Among 10 sheets that contain selenium, I looked for one with an electron affinity of 5.27 eV within 0.06 eV, calculating the electron affinity with PBE+D3(BJ) in GPAW 26.7.0 for one candidate at a time. Table 1 lists the band gap of each candidate, taken from earlier calculations.

| candidate | form | band gap (eV) |
|---|---|---|
| SbAsTe2Se | single layer | 0.744 |
| Ti2SeS3 | single layer | 0.401 |
| P2Se3 | 3 layers | 1.516 |
| AgSbP2Se6 | 2 layers | 1.097 |
| AlAuSe2 | 2 layers | 0.547 |
| Ga3SeS2 | 2 layers | 1.763 |
| Bi2Se2S | parallel, Se over Bi | 0.619 |
| Bi4TeSe5 | 2 layers | 0.503 |
| WMo2Se6 | single layer | 1.547 |
| ZrHf2Se6 | 2 layers | 0.340 |

Earlier results for sheets that contain selenium show that those with a larger band gap mostly have a smaller electron affinity. I used this trend to guide the choice of candidates.

1. The search opened with WMo2Se6, which yielded 3.67 eV.
2. With the result too low, I selected Ti2SeS3, which has a smaller band gap of 0.401 eV. It yielded 5.85 eV.
3. A straight line through the last two results puts the target at a band gap of about 0.706 eV. Of the remaining candidates, SbAsTe2Se comes closest, at 0.744 eV, and it gave 4.09 eV.
4. A linear estimate from the last two results places the target near a band gap of 0.514 eV. The nearest remaining candidate is Bi4TeSe5, with 0.503 eV, which gave 5.00 eV.

After four runs, the search ends without a match. The results so far, together with the rule that guided the search, place the wanted crystal at a band gap between 0.401 eV and 0.503 eV, yet none of the untried candidates falls in that interval. The closest value I obtained was 5.00 eV, for Bi4TeSe5.